I was looking for one among 13 crystals that contain tungsten with a density of 3.525 g/cm³, to within 0.500 g/cm³. Each candidate was calculated in turn in VASP using r2SCAN. Each candidate's mean atomic mass was known in advance and is given here.

| candidate | mean atomic mass (u) |
|---|---|
| AlW (WC type) | 105.41 |
| TaW2C (R-3m) | 140.16 |
| TiW3 (Ama2) | 149.85 |
| WMoS6 (P4mm) | 59.02 |
| Ba2MgWS6 (Fm-3m) | 67.52 |
| WP (P6_3/mmc) | 107.41 |
| Al5PtW2 (P4/mmm) | 87.21 |
| W3MoSi7Ge (Cm) | 76.39 |
| W3MoSi8 (Cmmm) | 72.68 |
| Ta2WCN2 (P-6m2) | 97.63 |
| Ta2Nb3WC3N3 (P31m) | 75.21 |
| WS (WC type) | 107.95 |
| TaNbW12 (Cmmm) | 177.14 |

I relied on a trend seen in earlier results for crystals that contain tungsten: a higher mean atomic mass mostly came with a higher density. The first candidate was TiW3, and its density came out as 15.394 g/cm³. That was too high, so I took a crystal with a lower mean atomic mass next: WMoS6, with a mean atomic mass of 59.02 u. It gave 3.261 g/cm³. The result was within the tolerance, so the search among the crystals ended here after two runs.